Identifying a crystal with a given Debye temperature among crystals that contain silicon

Among 8 crystals that contain silicon, the crystal with a Debye temperature of 573.37 K, within 20.00 K, was searched for by calculating candidates individually with PET-MAD-S 1.6 in UPET 0.3.1.

Prior calculations have established the mean nearest-neighbour distance of all the candidates, and we summarise them as follows.

```
candidate   structure  mean nearest-neighbour distance (Å)
Pd2SiSn        Pmn2_1                                2.539
SiGe               Cm                                2.383
TaVSi            P3m1                                2.528
Mg4SiGe3N8         P1                                1.875
Si4Ge2SnC          Pm                                2.189
IrSi            P2_13                                2.436
Ti5SiN8          R-3m                                1.948
Si7Sn           I-42m                                2.387
```

The selection relied on a trend seen in earlier results for crystals that contain silicon, in which a larger mean nearest-neighbour distance usually accompanies a lower Debye temperature.

1. The first candidate, SiGe, gave a Debye temperature of 415.64 K.
2. To raise the value, a candidate with a smaller mean nearest-neighbour distance was selected. Si4Ge2SnC, with 2.189 Å, gave 431.75 K.
3. Since the value was too low, Ti5SiN8 was calculated next, its mean nearest-neighbour distance of 1.948 Å being smaller. The result was 752.50 K.

The search was therefore concluded without a match. The results, taken together with the guiding rule, place the mean nearest-neighbour distance of the sought crystal between 1.948 Å and 2.189 Å, whereas no remaining candidate lies in that interval. Of the crystals examined, Si4Ge2SnC came nearest, with 431.75 K.